### Finding the pressure that gives CoHSe2 (Cmcm) a chosen lattice parameter b

The pressure is adjusted until the lattice parameter b of CoHSe2 (Cmcm) lies within 0.0300 Å of 15.4875 Å. Each run uses PET-OMat-S as implemented in UPET 0.3.1. The calculations are available only at the following settings: 0, 2.5, 5 and 10 GPa.

The initial setting is 0 GPa. It gives 15.6530 Å. The value obtained so far was too high. It is known that pressure usually shortens the lattice parameters. The next run therefore used 2.5 GPa, on the side this points to. It gave 15.4969 Å. This result lies within the tolerance, so the search ends here.